This search finds the pressure that gives TiSn3Se6S2 (P3m1) a volume per atom of 22.7 Å³, within 0.1 Å³. Each run is a PBE+D3(BJ) calculation in GPAW 26.7.0. Calculations are available only at 0, 1.5, 3 and 4.5 GPa.

Starting at 3 GPa, the value is 22.1 Å³.
The value so far is too low. Since pressure lowers the volume per atom, the next run uses 1.5 GPa, which gives 22.7 Å³.
The result lies close enough to 22.7 Å³, within the tolerance, and the search is complete.